### Selecting from films with (11-20) faces by electron affinity

Among 8 films with (11-20) faces, we seek one with an electron affinity of 3.697 eV (within 0.050 eV). Candidates are calculated singly, with vdW-DF-cx in SIESTA, until one meets this. The crystal structures had been relaxed beforehand with another method, r2SCAN.

Each candidate's band gap, known from earlier work of this kind, is given in the table that follows.

```
candidate,crystal structure,film,band gap (eV)
MgZnSeS(11-20),R3m,8.0 Å,2.81
GaBN2(11-20),P3m1,8.6 Å,2.19
InP(11-20),wurtzite,6.3 Å,1.29
GaInP2(11-20),P3m1,8.0 Å,1.70
Al4SbAs2P(11-20),P3m1,8.2 Å,1.41
Al2GaIn2As5(11-20),R3m,6.2 Å,0.50
SiGeSn(11-20),P3m1,"8.3 Å, H-capped",1.12
ScAl3N4(11-20),P3m1,8.0 Å,2.54
```

Within films with (11-20) faces, earlier calculations suggest that a larger band gap usually comes with a smaller electron affinity. That tendency guides which candidate is tried next. First, GaInP2(11-20) is calculated, giving 3.618 eV. As the result lies below the target, the next choice is Al4SbAs2P(11-20), with a smaller band gap of 1.41 eV. It gives 3.685 eV. This crystal is therefore the one we were looking for, and no further candidates need checking.